Among 13 crystals that contain titanium, we look for a formation energy of -2.4968 eV/atom within 0.1000 eV/atom, computing each candidate with MACE-MPA-0 in MACE.

Before the search starts, we list the mean nearest-neighbour distance of each candidate from earlier calculations.

```
candidate   structure  mean nearest-neighbour distance (Å)
Ti2CrSi6         C222                               2.4915
Zr2TiWSi4          Pm                               2.5231
Hf4TiC5          Immm                               2.2814
ZrTi2MoGe4       C2/m                               2.5795
Zr2TiNbO8        C2/m                               2.0435
Ti2TaCo6         C222                               2.4672
SrZrTi2O6      P4/mmm                               2.0866
Ti4V4CN7         Amm2                               2.0565
Sr2TiIrO6      P4/mbm                               2.1061
TiAlCoIr         Pmmm                               2.6015
Ti2RuMo        P4/mmm                               2.6963
Ba2TiPbO6      P4/mmm                               2.2025
Ti2Si3Ge         Amm2                               2.6639
```

Among crystals that contain titanium, a larger mean nearest-neighbour distance mostly goes with a higher formation energy, according to earlier results. We use this to pick the next candidate.

The search opens with ZrTi2MoGe4. Its formation energy is -0.3359 eV/atom.

Since the result is too high, we go to a smaller mean nearest-neighbour distance: SrZrTi2O6, at 2.0866 Å, gives -2.9283 eV/atom.

Drawing a straight line through the last two results, we expect the target at a mean nearest-neighbour distance of about 2.1686 Å. The nearest candidate left is Ba2TiPbO6 (2.2025 Å), which yields -2.4895 eV/atom.

This crystal matches the target of -2.4968 eV/atom, and the search stops after three runs.